Which strain along [0001] under uniaxial stress gives InAlN2 (P3m1) a band gap of 2.68 eV, within 0.01 eV? This is found by calculation, with PBE0 in PySCF. Relaxation of the structures was done first, with PBEsol. The choice is restricted to 0, +0.5, +1 and +1.5 %.

Starting at +1.5 %, the value comes out at 2.63 eV. +1 % comes next and gives 2.68 eV. The opening run, made at the end of the range, came out too low, which left only one direction to search. That is within the tolerance, so the search ends here.